We want to find the share of Ga replaced by Al at which Ga4GeSb2Te (I-42m) has a band gap of 0.77 eV, give or take 0.04 eV. The runs use HSE06 in the unnamed plane-wave code. For this question the available settings are 0, 25, 50, 75 and 100 %. Intermediate values cannot be run.

A first run at 100 % yields 1.60 eV. Because the first run already sat at the end of the range and came out too high, every remaining setting lies on one side of it. We therefore continued with 75 % and obtained 1.28 eV.

A straight line through the last two runs reaches the target at about 35 %. The nearest available setting is 25 %, which gives 0.90 eV. Drawing a straight line through the last two results, we expect the target at about 8 %. The nearest setting we can use is 0 %, and it gives 0.78 eV. This is within the tolerance, so the search ends here.